Here the task is to find the thickness of a film with (001) faces that brings the density of states near the Fermi level of Hf2NbN3 (Immm) to 0.658 states/eV per atom, with a tolerance of 0.010 states/eV per atom. The runs are done with PBEsol in VASP. I can only run the calculation at 4.7, 9.5, 14.2 and 19 Å, so I will restrict the search to these settings.

My first calculation is at 14.2 Å. It gives 0.439 states/eV per atom.

This falls short of the target. To see which way the value moves, I add a run at 4.7 Å and get 0.664 states/eV per atom.

That meets the target 0.658 states/eV per atom within the tolerance, and I stop.